To find the pressure at which HfTi2Pb3O9 (Cmmm) attains a volume per atom of 12.422 Å³, within 0.030 Å³, we performed a series of PBEsol calculations with VASP. Since runs are possible only at 0, 2, 4 and 8 GPa, the answer is restricted to these values.

The search started from 0 GPa, which gives a value of 12.700 Å³. It is known that pressure lowers the volume per atom. As the current result was too high, this pointed to 4 GPa as the next setting, and the run there gave 12.428 Å³. This is close enough to the target of 12.422 Å³ to fall within the tolerance, which ended the search.